Among 10 crystals of space group Immm, the search looks for a maximum zone-centre phonon frequency without LO shift of 121.6 cm⁻¹, allowing 20.0 cm⁻¹. Each candidate is calculated separately with MACE-MPA-0 in MACE.

The candidates and their known mean atomic masses:

```
candidate,mean atomic mass (u)
HgPb2Te3,166
Nb3RuO8,42
Mn2Co3,57
Nb2PtSi2,87
AgAuBi2,181
Sn5SeS4,80
Zr2Hf3CN4,79
Sc2TeS2,56
Ti2NbN3,38
Hf2TiO6,56
```

The search is guided by earlier results for crystals of space group Immm, in which a higher mean atomic mass mostly came with a lower maximum zone-centre phonon frequency without LO shift.

The calculation for Zr2Hf3CN4 comes first and yields 544.1 cm⁻¹.

Too high. A crystal with a higher mean atomic mass is chosen, AgAuBi2 (181 u), and gives 127.9 cm⁻¹.

This crystal is the one sought, and the search stops after two runs.